Finding the biaxial strain in the (0001) plane that sets the volume per atom of PtRu (R-3m)

For PtRu (R-3m), the biaxial strain in the (0001) plane is adjusted until the volume per atom comes to 14.62 Å³, within 0.01 Å³. The volume per atom is calculated with r2SCAN in VASP. Runs are available only at -0.5, 0, +0.5 and +1 %.

The first run, at -0.5 %, gives 14.33 Å³. The last result was too low. The next setting was chosen on the side indicated by a known effect. That effect is that stretching a crystal usually gives it more volume. With +0.5 %, the value is 14.52 Å³. The last two runs, joined by a straight line, point to about +1.03 %. The next run is at +1 %, the nearest setting. It gives 14.62 Å³. This value lies close enough to the target of 14.62 Å³. The search is complete.